Here we search among 10 crystals of space group C2/m for a crystal with a mean nearest-neighbour distance of 2.6575 Å, give or take 0.0300 Å. Each candidate is calculated separately with LDA in VASP. Before calculating anything, we collect the known mean atomic mass of every candidate in a table.

| candidate | mean atomic mass (u) |
|---|---|
| RuWSi4 | 66.2 |
| SiGePb2O8 | 53.6 |
| La2AlGaS6 | 56.7 |
| Sc4GaN5 | 32.0 |
| AlGa2Ag3O6 | 48.8 |
| Li2MnO3 | 19.5 |
| La2AlGaSe6 | 84.8 |
| Si5Ge | 35.5 |
| La2AlGaO6 | 47.1 |
| CoGeTe2 | 96.7 |

We can let earlier results guide the search. Among crystals of space group C2/m, those with a higher mean atomic mass have mostly also shown a larger mean nearest-neighbour distance. Our first choice is SiGePb2O8. Its mean nearest-neighbour distance turns out to be 1.8652 Å. Since the result is too low, the next candidate should have a higher mean atomic mass. CoGeTe2, at 96.7 u, gives 2.6485 Å. This crystal therefore meets the target of 2.6575 Å within the tolerance, and the search stops after two runs.